## Dependence of the density of TaPbSe2 (P-6m2) on strain along [11-20] under uniaxial stress

Calculations with LDA, performed in VASP, were used to establish at which strain along [11-20] under uniaxial stress the density of TaPbSe2 (P-6m2) came to 9.889 g/cm³ within a tolerance of 0.009 g/cm³. No settings other than -3, -2, -1 and 0 % could be used for the runs.

The search began at -3 %, where the result was 9.953 g/cm³.

The current value was too high, and because stretching a crystal usually lowers its density, the search turned to the side this implied. At -2 % the result was 9.886 g/cm³.

This value satisfied the tolerance set for the target, and the search finished after two runs in total.